## Hunting for a particular band gap among crystals of space group P-4m2 that contain nitrogen

Which of 11 crystals of space group P-4m2 that contain nitrogen has a band gap of 1.0 eV, to within 0.1 eV? To find out, the band gap is calculated for one candidate at a time with HSE06 in VASP 6.6.1. The crystal structures had already been relaxed with PBEsol before these calculations were made. The mean atomic mass of each candidate is already known, and is listed below.

\begin{tabular}{lr}
\hline
candidate & mean atomic mass (u) \\
\hline
Pt2NCl & 109.90 \\
RbYCdN2 & 62.96 \\
CsLiSnN2 & 57.31 \\
HfTiN2F2 & 48.73 \\
Ga2PN & 46.11 \\
Pt2BrN & 121.02 \\
YGaN2 & 46.66 \\
ScAlN2 & 24.99 \\
LiAgPbN2 & 70.00 \\
B2AsN & 27.64 \\
B2PN & 16.65 \\
\hline
\end{tabular}

Looking at earlier results for crystals of space group P-4m2 that contain nitrogen, a higher mean atomic mass generally comes with a smaller band gap. This trend, limited to crystals of space group P-4m2 that contain nitrogen, shapes the search. We start with B2PN, which gives 1.3 eV. Since the value is above the target, a crystal with a higher mean atomic mass comes next. ScAlN2, whose mean atomic mass is 24.99 u, yields 3.4 eV. Here the rule of thumb fails: the value for ScAlN2 moves away from the target, so the mean atomic mass cannot be all that matters. The search carries on. To bring the value down, the next choice has a higher mean atomic mass: LiAgPbN2, at 70.00 u, giving 0.0 eV. A straight line through the last two points suggests a mean atomic mass near 56.76 u. Of those left, CsLiSnN2 (57.31 u) comes closest, and yields 1.5 eV. A straight line through the last two results puts the target at a mean atomic mass of about 61.54 u. The nearest of the remaining candidates is RbYCdN2, at 62.96 u, and it gives 1.0 eV. This crystal is the one the search set out to find.